The question is at which pressure the lattice parameter a of CdPbSeS (P-6m2) reaches 4.57 Å, within 0.01 Å. I answer it with LDA calculations in VASP. The set of settings I can compute is fixed to 0, 1.5, 3 and 6 GPa, and no other setting can be checked.

My first calculation is at 0 GPa, with a result of 4.70 Å. So far the value is too high. It is known that pressure usually shortens the lattice parameters. I therefore choose 1.5 GPa as the next setting and obtain 4.65 Å.

I estimate the target at about 3.9 GPa with a straight line through the previous two runs. Running at 3 GPa, the nearest setting, I obtain 4.62 Å. From a straight line through the last two results, I expect the target near 5.5 GPa. At 6 GPa, the nearest setting I can use, the result is 4.57 Å. This is within the tolerance, so I stop here.